Question: at which pressure does the mean nearest-neighbour distance of Cd2TeO (P3m1) reach 2.373 Å, within 0.002 Å? Calculations with PBE in VASP 6.6.1 answer it. The set of possible settings is fixed. It consists of 0, 1, 2 and 4 GPa.

Start at 2 GPa. Result: 2.369 Å.

Because pressure usually brings the atoms closer together and the current value is too low, the next setting to try is 0 GPa. This yields 2.391 Å.

The results at 0 GPa and 2 GPa bracket the target. So 1 GPa is next. Result: 2.379 Å.

The search ends without a match. The target 2.373 Å falls between the results for 1 GPa and 2 GPa, two neighbouring settings. Neither lies within the tolerance. 2 GPa comes closest, at 2.369 Å. Linear interpolation puts the target near 1.6 GPa.